**Locating the pressure at which LiPN2 (I-42d) reached the desired mean nearest-neighbour distance**

The question was at which pressure the mean nearest-neighbour distance of LiPN2 (I-42d) would reach 1.724 Å, within 0.003 Å. Calculations with PBEsol in VASP were used to answer it. No settings other than 0, 5, 10, 15 and 20 GPa could be used for the runs.

The first run, at 15 GPa, gave 1.711 Å. Because pressure usually brings the atoms closer together, and the value up to this point was too low, 5 GPa was taken as the next setting. It yielded 1.737 Å. A straight line through the two most recent runs met the target at roughly 10.0 GPa. Since 10 GPa was the nearest available setting, it was taken next. It gave 1.723 Å. With this value inside the tolerance, the search was complete after three runs.